The question addressed here is which pressure gives Si7C9 (Pmm2) a change in volume per atom of -3.597 %, with a tolerance of 0.200 %. The answer is obtained from r2SCAN+rVV10 calculations in the unnamed plane-wave code. The set of admissible settings is restricted to 0.5, 1, 1.5 and 2 GPa.

The first run, at 1 GPa, gives -2.523 %. The result lies above the target. To establish which way the value moves, a further run is made at 1.5 GPa. It yields -3.587 %. This result is within the tolerance, and the search ends after two runs.